**Reaching a wanted volume per atom in ZrMoO6 (Pmm2): a scan of the biaxial strain in the (100) plane**

For ZrMoO6 (Pmm2), the biaxial strain in the (100) plane is varied until the volume per atom reaches 14.935 Å³ within 0.040 Å³, with each run calculated by PET-OMAD-S in UPET 0.3.1. At settings other than -3, -2, -1 and 0 %, no runs could be done.

At 0 %, the first calculation gives 15.472 Å³. Up to this point the value was too high. It is known that stretching a crystal usually gives it more volume, so the search moved to -1 % and obtained 15.202 Å³.

The last two runs give a linear estimate of about -2.0 %. The nearest setting to this is -2 %, where the result is 14.918 Å³. The result lies close enough to 14.935 Å³ to count as a match, and the search stopped here.

All of these runs are collected in the following table in the order they were carried out.

| strain (%) | volume per atom (Å³) |
|---|---|
| 0 | 15.472 |
| -1 | 15.202 |
| -2 | 14.918 |